Out of 14 crystals of space group R3, the aim was to find one with a minimum optical phonon frequency of 60 cm⁻¹, allowing 4 cm⁻¹. Candidates were calculated one after another with PBE in the unnamed plane-wave code.

The table below lists the bulk modulus of each candidate, taken from earlier calculations.

| candidate | bulk modulus (GPa) |
|---|---|
| LuSc3Al2Ga2O12 | 165.2 |
| ScAl2GaO6 | 202.2 |
| Co3IrSi4 | 224.7 |
| ScAlBi2O6 | 139.6 |
| AlGa2InO6 | 184.3 |
| Cd2GeSnO6 | 149.8 |
| Ti2CdGeO6 | 107.8 |
| AlGa5As6 | 61.9 |
| LuSc2AlO6 | 176.8 |
| Mg2SiGeO6 | 174.8 |
| LuAl3O6 | 187.9 |
| Sc3Al2GaN6 | 152.9 |
| Li2TaNbO6 | 111.3 |
| LaGaIn2O6 | 133.2 |

Earlier data on crystals of space group R3 showed a higher bulk modulus mostly paired with a higher minimum optical phonon frequency. The next candidate was chosen with this in mind.

1. The search started with ScAlBi2O6. Its minimum optical phonon frequency was 93 cm⁻¹.
2. Since the last result was too high, a candidate with a lower bulk modulus was taken. For Li2TaNbO6 (111.3 GPa), 139 cm⁻¹ was obtained.
3. The calculation for Li2TaNbO6 moved the result away from the target. The rule of thumb had not held here, so bulk modulus could not be the whole story, and we went on. Since the last result was too high, a candidate with a lower bulk modulus was taken. For AlGa5As6 (61.9 GPa), 58 cm⁻¹ was obtained.

The value was close enough to 60 cm⁻¹, and the search stopped with this crystal.